## Finding the pressure that gives BaHfTi2O7 (Imma) a chosen volume per atom

The task here is to find the pressure that brings the volume per atom of BaHfTi2O7 (Imma) to 11.521 Å³, with a tolerance of 0.040 Å³. The answer comes from calculations with r2SCAN+rVV10 using the unnamed plane-wave code. Calculations are available only at the following settings: 0, 4, 8, 12 and 16 GPa.

Our starting point is 0 GPa, which gives 12.213 Å³. The value so far is too high. Since pressure lowers the volume per atom, the next setting should lie on the side this indicates, so we try 4 GPa. It gives 11.957 Å³. A straight line through the last two runs reaches the target at about 10.8 GPa. The nearest available setting is 12 GPa, which gives 11.522 Å³. This lies close enough to the target, and we stop here.